Tuning the band gap of W2Mo2SeS7 (P3m1) by biaxial strain in the (0001) plane

Which biaxial strain in the (0001) plane gives W2Mo2SeS7 (P3m1) a band gap of 0.207 eV? The tolerance is 0.020 eV. Runs with LDA in GPAW 26.7.0 settle this. The structures used here come from an earlier relaxation with PBE+D3(BJ). Runs are available only at the following settings: -2, -1, 0, +1 and +2 %.

A first calculation at 0 % yields 0.586 eV. The value is too high. One run gives no direction. The second run, at +2 %, yields 0.212 eV. This is close enough to the target. No further runs are needed.